Search over biaxial strain in the (0001) plane for a target band gap of WTeSe (P-6m2)

The target is a band gap of 0.59 eV for WTeSe (P-6m2), with a tolerance of 0.01 eV. The setting varied is biaxial strain in the (0001) plane, and each point is calculated with LDA (VWN) in FLEUR MaX-R8.1. All structures were taken from an earlier relaxation with rev-vdW-DF2. Runs are restricted to -1, -0.5, 0, +0.5 and +1 %, with no intermediate settings possible.

At 0 %, the first calculation yields 0.65 eV. The value is above the target. To see the direction of change, the next run is at +0.5 %, which gives 0.59 eV. This meets the target within the tolerance, which ends the search.